Which of 15 crystals that contain ruthenium has a transverse speed of sound of 2.17 km/s, within 0.07 km/s? Candidates are calculated one after another with PET-MAD-S 1.6 in UPET.

Each candidate's volume per atom, taken from earlier calculations, is shown in the following table.

| candidate | structure | volume per atom (Å³) |
|---|---|---|
| RuSiGe | P4/nmm | 15.1 |
| Al6CuRu2 | C2/m | 13.8 |
| TiRu3 | Immm | 14.1 |
| Hf3Ru2 | P6_3/m | 19.5 |
| Al7Ru | Cmmm | 14.9 |
| ScRuB | P-62m | 13.0 |
| RuSb2 | Pnnm | 21.6 |
| RuSi | P2_13 | 13.1 |
| Al2RhRu | P4/mmm | 13.2 |
| Ta4Ru3Os | C2 | 15.9 |
| TaRuGe | P4/nmm | 16.0 |
| Ti2AlRu | P3m1 | 15.9 |
| LiIn2Ru | Heusler | 16.9 |
| Ru2SiGe | R-3m | 13.0 |
| Al4RhRu3 | Im-3m | 13.3 |

Within crystals that contain ruthenium, earlier results link a larger volume per atom to a lower transverse speed of sound in most cases, which guides the choice of candidates.

The first candidate is RuSi, with a transverse speed of sound of 2.92 km/s. Too high a value calls for a larger volume per atom. The candidate TaRuGe, with 16.0 Å³, is calculated next and gives 2.80 km/s. Since the result exceeds the target, Hf3Ru2 follows, its volume per atom being larger at 19.5 Å³. The result is 1.58 km/s. On a straight line through the previous two results, the target falls at a volume per atom of about 17.8 Å³. Next is LiIn2Ru (16.9 Å³), giving 2.15 km/s. This crystal matches the target of 2.17 km/s and is the one that was looked for. The search ends after four runs.